At what biaxial strain in the (010) plane does the electronic permittivity of Zr2HfTiO8 (C222) equal 4.873 to within 0.006? This is determined by PBEsol calculations in VASP. The set of permitted settings is restricted to -3, -1.5, 0, +1.5 and +3 %.

Starting at -1.5 %, the result is 4.842. The value is below the target. To find which way the setting must move, a second run is made at -3 %, which gives 4.815. A straight line through the last two runs reaches the target at about +0.2 %. The nearest available setting is 0 %, which gives 4.873. The deviation from 4.873 is within the tolerance. The search is complete after three runs.